## Finding the pressure that gives NaBr (rock salt) a chosen effective hole mass

We want the pressure that brings the effective hole mass of NaBr (rock salt) to 0.956 mₑ. A deviation of up to 0.008 mₑ is accepted. The runs use PBEsol, in Quantum ESPRESSO 7.5. We can only run the calculations at 0, 2, 4 and 6 GPa.

At 4 GPa, the starting point, the value is 0.831 mₑ. That is too low. One run cannot show which way to go, so we try a second setting, at 6 GPa. It gives 0.793 mₑ.

This is worse, not better. So we switch to the other side, at 2 GPa. There the value is 0.881 mₑ. On a straight line through the last two results, the target lies at about -1.4 GPa. At 0 GPa, the nearest available setting, we get 0.958 mₑ. Done. At 0 GPa we get 0.958 mₑ, which meets the target of 0.956 mₑ.